Which of 15 crystals of two elements has a longitudinal speed of sound of 2.42 km/s, within 0.20 km/s? To find out, the longitudinal speed of sound is calculated for one candidate at a time with MACE-MPA-0 in MACE. Below, the candidates are listed together with their mean atomic mass, which is already known.

```
candidate     structure  mean atomic mass (u)
VS               I4_1md                    42
Mn2Fe3             Fmmm                    55
ScN           rock salt                    29
FeSi          CsCl type                    42
Nb2Ni            I4/mcm                    82
Al2Ni      antifluorite                    38
Fe3Ge        Cu3Au type                    60
Sn3N4             I-43d                    59
ZnS            wurtzite                    49
NbN              I4_1md                    53
Ba2Sr7            P-3m1                    99
TaCo3        Cu3Au type                    89
GeB4               R-3m                    23
MgSe        zinc blende                    52
Mn3Si             Pm-3n                    48
```

Earlier results for crystals of two elements show that those with a higher mean atomic mass mostly have a lower longitudinal speed of sound. This trend guides the choice of which candidate to try next.

1. We start with VS, for which the calculation gives 7.28 km/s.
2. Because the last value is too high, the next candidate should have a higher mean atomic mass. Ba2Sr7, at 99 u, is chosen and yields 2.40 km/s.

Because this result meets the target of 2.42 km/s within the tolerance, this crystal is the one the search was after.